What we set out to find was the pressure that brought the change in volume per atom of WMoSe2S2 (P-6m2) to −7.3 % within 0.3 %, using SevenNet-l3i5+D3(BJ) calculations in SevenNet 0.13.0. Only the settings 2, 4, 6 and 8 GPa are admissible for the calculations.

The first run, at 4 GPa, gave −5.6 %. Since the result was too high and one run said nothing about the direction, the next run went at 2 GPa. It came out at −3.3 %. A straight line through the last two runs reached the target at about 5.5 GPa. The nearest setting available was 6 GPa, and it gave −7.5 %. That landed within the tolerance, which ended the search.